This page tracks a search: what pressure brings the band gap of ZrHfSi2O8 (I-4m2) to 5.018 eV, to within 0.020 eV? The calculations use WC in SIESTA 5.4.2. We can run the calculations only at 0, 5, 10, 15 and 20 GPa.

We begin with 0 GPa, which gives 4.651 eV. Our first run sits at an extreme setting, and its value comes out too low. Only settings on one side remain, so we try 10 GPa next, which gives 4.853 eV. A straight line through the last two points meets the target at roughly 18.2 GPa. At 20 GPa, the nearest setting, we get 5.024 eV. With this result inside the tolerance, the search is complete.